Finding the biaxial strain in the (100) plane that gives Al2Ru (Fddd) a chosen strain normal to the plane

We want to find the biaxial strain in the (100) plane at which the strain normal to the plane of Al2Ru (Fddd) reaches 0.49 %, within 0.05 %. To answer this, we run HSE06 calculations in the unnamed code. Keep in mind that runs are possible at -1, -0.5, +0.5 and +1 % and at no other settings.

A first run at −0.5 % gives a value of 0.25 %.

The result is too low. Physics helps with the next choice here: a crystal that is stretched in a plane usually gets thinner across it. Following this, we move to −1 %, which gives 0.50 %.

This is within the tolerance, so the search ends here.

An interpolation between the runs places 0.49 % exactly at about −0.980 %.